Search among chlorine-doped crystals that contain boron for a given change in volume per atom

I am looking for a crystal among 16 chlorine-doped crystals that contain boron whose change in volume per atom is 7.0 %, give or take 0.3 %. Each candidate is calculated separately with PBEsol in VASP 6.6.1. Earlier calculations give the distance to the site's neighbours for each candidate, as follows.

| candidate | crystal structure | defect | mean distance to neighbours (Å) |
|---|---|---|---|
| BAs | zinc blende | Cl-doped, cell of 54 atoms | 2.306 |
| WB2 | P6_3/mmc | Cl-doped, cell of 48 atoms | 2.277 |
| LiB3C3 | Amm2 | Cl-doped, cell of 28 atoms | 2.007 |
| NbMoB4 | Pmmm | Cl-doped, cell of 24 atoms | 2.225 |
| TiWBSe | P-6m2 | Cl-doped, cell of 32 atoms | 2.795 |
| MnB2 | P6/mmm | Cl-doped, cell of 24 atoms | 2.306 |
| HfTaB2 | P4/mmm | Cl-doped, cell of 32 atoms | 2.449 |
| MoB2 | P6/mmm | Cl-doped, cell of 24 atoms | 2.375 |
| KB6 | Pm-3m | Cl-doped, cell of 28 atoms | 2.243 |
| KBe2BO3F2 | R32 | Cl-doped, cell of 36 atoms | 2.036 |
| LiBO2 | P2_1/c | Cl-doped, cell of 32 atoms | 1.898 |
| HfB2 | P6/mmm | Cl-doped, cell of 24 atoms | 2.159 |
| BaIr2B2 | I4/mmm | Cl-doped, cell of 25 atoms | 2.711 |
| Co2B | I4/mcm | Cl-doped, cell of 24 atoms | 2.250 |
| BN | zinc blende | Cl-doped, cell of 32 atoms | 1.985 |
| Ta3Nb3B4C2 | P-3m1 | Cl-doped, cell of 36 atoms | 2.546 |

Earlier results for chlorine-doped crystals that contain boron show that those with a larger distance to the site's neighbours mostly have a smaller change in volume per atom. This relation guides the choice among the candidates.

1. First run: Cl-doped TiWBSe, giving 0.3 %.
2. That is too low, so the next candidate should have a smaller distance to the site's neighbours. I chose Cl-doped NbMoB4, whose distance to the site's neighbours is 2.225 Å. It gives 6.8 %.

I stopped after two runs, since Cl-doped NbMoB4 gives 6.8 % and so meets the target.